The volume per atom of WBi2O6 (Aea2) as a function of strain along [001] under uniaxial stress

The aim was to find the strain along [001] under uniaxial stress at which the volume per atom of WBi2O6 (Aea2) came to 13.641 Å³, within 0.010 Å³. The runs used PBEsol in Quantum ESPRESSO 7.5. Only a fixed set of settings was available for the simulations: -1.6, -0.8, 0, +0.8 and +1.6 %.

A first calculation at 0 % yielded 13.715 Å³.

The value so far was too high. Since stretching a crystal usually gives it more volume, the next run used -0.8 %, which gave 13.645 Å³. With that, the target of 13.641 Å³ was met, and the search stopped.